We look for the biaxial strain in the (0001) plane that gives Al3Pt2 (P-3m1) a density of 10.135 g/cm³, within 0.010 g/cm³. Each run is a PBEsol calculation in the unnamed plane-wave code. Runs were possible at a fixed set of settings only. These were -2.4, -1.6, -0.8 and 0 %.

We start at 0 %. The result is 9.856 g/cm³. The current value is too low. Here the physics helps, since stretching a crystal usually lowers its density. The next setting is therefore −0.8 %. It gives 9.957 g/cm³.

A straight line through the last two runs hits the target at about −2.21 %. The nearest available setting is −2.4 %. It gives 10.142 g/cm³. The result at −2.4 %, 10.142 g/cm³, is within range of 10.135 g/cm³. So −2.4 % is the answer, after three runs.